Using MACE-MPA-0 in MACE, we look for the biaxial strain in the (100) plane that brings the in-plane stress of Ni6Cu2AuSn3 (Immm) to -2.22 GPa, within 0.40 GPa. Only the settings -2, -1, +1 and +2 % are available for runs.

The search begins with a run at +2 %, giving 3.79 GPa. As more stretching needs more tensile stress, and the result so far is too high, +1 % is tried next. It yields 2.04 GPa. The linear estimate based on the last two results is about -1.4 %, so the next run is at -1 %, the nearest available setting. It gives -2.37 GPa. The result lies within the tolerance, which ends the search after three runs.